The aim was to find, among 15 crystals of space group Fd-3m, one whose maximum zone-centre phonon frequency without LO shift is 733.0 cm⁻¹ to within 20.0 cm⁻¹. I used MACE-MPA-0 in MACE 0.3.16 and calculated one candidate at a time. Earlier calculations give the bulk modulus of all candidates, as listed below.

| candidate | bulk modulus (GPa) |
|---|---|
| Hf3N4 | 200 |
| KFe2S6 | 49 |
| Sc2Sn2O7 | 204 |
| Sn2Sb2O7 | 149 |
| CsSe2O6 | 100 |
| Ga2Ge2O7 | 178 |
| SnS2 | 42 |
| Sn2As2O7 | 153 |
| Lu2Zr2O7 | 166 |
| AuO2 | 99 |
| Lu2Si2O7 | 224 |
| MgNiO2 | 167 |
| Cd2As2O7 | 179 |
| Lu2Hf2O7 | 193 |
| Sc2Ti2O7 | 192 |

I relied on a trend seen in earlier results for crystals of space group Fd-3m: where the bulk modulus is higher, the maximum zone-centre phonon frequency without LO shift is mostly higher as well. A first run for Hf3N4 gives 691.4 cm⁻¹. That is too low, so I turned next to a crystal with a higher bulk modulus: Sc2Sn2O7, whose bulk modulus is 204 GPa. It gives 751.5 cm⁻¹. This crystal meets the target of 733.0 cm⁻¹, and I ended the search here.